At what pressure does the change in volume per atom of CaCN2 (R-3m) reach −5.049 %, to within 0.300 %? We answer this with calculations using r2SCAN in VASP. Only the settings 2, 4, 6 and 8 GPa are open to calculation, and no values in between can be tried.

The search opens with a run at 8 GPa, which gives −8.927 %. Starting at an end of the range gave a value that was too low. That leaves a single direction to search in, and the next choice is 4 GPa. It yields −4.961 %.

The run at 4 GPa, with −4.961 %, meets the target, and we stop after two runs. Interpolation between the runs places exactly −5.049 % at about 4.09 GPa.